To find the pressure giving MnFe3CoNi3 (Pmm2) a maximum atomic spin moment of 2.95 μB (tolerance 0.01 μB), a series of WC calculations was run in SIESTA 5.4.2. The input structures were relaxed with PBEsol prior to this work. Settings other than 0, 3, 6 and 9 GPa cannot be run.

The search starts at 9 GPa, with a result of 2.73 μB. Because the first run was made at an end setting and gave a value below the target, the search can continue on one side only. The next run uses 6 GPa and gives 2.81 μB.

A straight line through the last two runs reaches the target at about 0.8 GPa. The nearest available setting is 0 GPa, which gives 2.95 μB. The result is within the tolerance, so no further runs are needed. Total: three runs.